I searched 16 crystals that contain oxygen for a maximum zone-centre phonon frequency without LO shift of 1109.5 cm⁻¹, allowing 20.0 cm⁻¹ either way, calculating one candidate at a time with PBEsol in VASP 6.6.1.

The table below lists the mean nearest-neighbour distance of each candidate, taken from earlier calculations.

```
candidate          mean nearest-neighbour distance (Å)
MgSe2O5 (C2/c)                                    1.76
La2MgGeO6 (R-3)                                   2.01
RbYTiO4 (I4mm)                                    2.14
ScTaSn2O6 (Fm-3m)                                 2.16
K2CdSe2O6 (R-3m)                                  1.97
SrNb2O6 (P4/mmm)                                  2.04
Ba6GeO8 (Fm-3m)                                   2.35
SrHfO3 (P4/mbm)                                   2.17
ZrHf3O8 (I-42m)                                   2.06
Gd2TeO2 (I4/mmm)                                  2.49
Ba2MgWO6 (Fm-3m)                                  2.13
BaHf2SnO6 (Pmm2)                                  2.15
KMgBO3 (P6_3/mmc)                                 1.72
BaCaTi2O6 (Amm2)                                  2.00
SrLaInO4 (I4mm)                                   2.17
Si2GeO6 (C2)                                      1.64
```

Among crystals that contain oxygen, the earlier calculations mostly pair a larger mean nearest-neighbour distance with a lower maximum zone-centre phonon frequency without LO shift. I applied this rule only to crystals that contain oxygen when choosing the next candidate.

1. The first candidate was La2MgGeO6. Its maximum zone-centre phonon frequency without LO shift came out as 707.3 cm⁻¹.
2. Since the result was too low, the next candidate needed a smaller mean nearest-neighbour distance. I chose Si2GeO6, with 1.64 Å, and got 1098.5 cm⁻¹.

Since this result is within the tolerance, I stopped here. This is the crystal the search was for.